**Looking through films with (11-20) faces for a target value of ionisation energy**

Target: an ionisation energy of 5.120 eV, within 0.040 eV, for one of 8 films with (11-20) faces. Calculations are done one at a time with LDA in PySCF. The crystal structures were relaxed beforehand with r2SCAN. Known band gap values for the candidates, from earlier calculations:

```
candidate         crystal structure   film  band gap (eV)
GeTe(11-20)                     R3m  6.3 Å          0.649
KBiS2(11-20)                   R-3m  8.2 Å          1.877
InBiTe2(11-20)                 R-3m  9.0 Å          0.255
In4CdSb4S(11-20)                R3m  4.5 Å          1.191
Cd2TeSe(11-20)                 P3m1  4.4 Å          2.173
PdTeSe(11-20)                  P3m1  3.9 Å          0.545
Ba2TlPCl2(11-20)              P-6m2  8.9 Å          0.394
KInS2(11-20)                   R-3m  3.9 Å          2.479
```

For films with (11-20) faces, earlier results link a larger band gap with a higher ionisation energy in most cases. Candidates are picked with this in mind. The first calculation, for InBiTe2(11-20), gives 4.418 eV. The result lies below the target. The next candidate therefore has a larger band gap: In4CdSb4S(11-20), at 1.191 eV, which gives 5.101 eV. Close enough to 5.120 eV, so this crystal is the answer. Stopped after two runs.